**Dependence of the lattice parameter b of Bi2Se3 (Pnma) on pressure**

The question is at which pressure the lattice parameter b of Bi2Se3 (Pnma) reaches 4.02 Å, within 0.01 Å. Calculations with LDA in GPAW 26.7.0 answer it. Calculations are available only at 0, 1.5, 3 and 6 GPa, so the answer must be chosen from these settings.

A first calculation at 0 GPa yields 4.07 Å.

It is known that pressure usually shortens the lattice parameters. The present value is too high, so the search moves to 1.5 GPa and obtains 4.04 Å.

From a linear estimate based on the last two runs, the target should lie near 2.5 GPa. The run at 3 GPa, the nearest available setting, gives 4.02 Å.

With this result inside the tolerance, the search stops.